Tuning the mean nearest-neighbour distance of Ge2SnSe3 (C2/m) by pressure

The question is at which pressure the mean nearest-neighbour distance of Ge2SnSe3 (C2/m) reaches 2.80 Å, to within 0.01 Å. We answer it by calculation with PBE in the unnamed code. It is worth stating the constraint explicitly: the only settings available for runs are 0, 1.5, 3 and 6 GPa.

The first run, at 0 GPa, gives 2.83 Å.

The value so far is too high. Since pressure usually brings the atoms closer together, the next setting should lie on the side this indicates, and so we take 3 GPa, which gives 2.80 Å. The result is close enough to the target of 2.80 Å, and no further runs are needed.